SrLi2Ta2S7 (I4/mmm): pressure required for a specified lattice parameter c

This search looks for the pressure that brings the lattice parameter c of SrLi2Ta2S7 (I4/mmm) to 20.2952 Å, to within 0.0900 Å, using PET-OMAD-S calculations in UPET. The set of permitted settings is limited to 0, 2, 4 and 8 GPa.

The initial run is made at 4 GPa and gives 19.0108 Å.

It is known that pressure usually shortens the lattice parameters. As the value so far is too low, 2 GPa is the appropriate next setting. It yields 19.4553 Å.

Drawing a straight line through the last two results puts the target near -1.8 GPa. The next run uses 0 GPa and gives 20.2370 Å.

The result matches the target 20.2952 Å within the tolerance, so no further runs are needed.

Each run mentioned so far is listed below, ordered by the time it was made.

| pressure (GPa) | c (Å) |
|---|---|
| 4 | 19.0108 |
| 2 | 19.4553 |
| 0 | 20.2370 |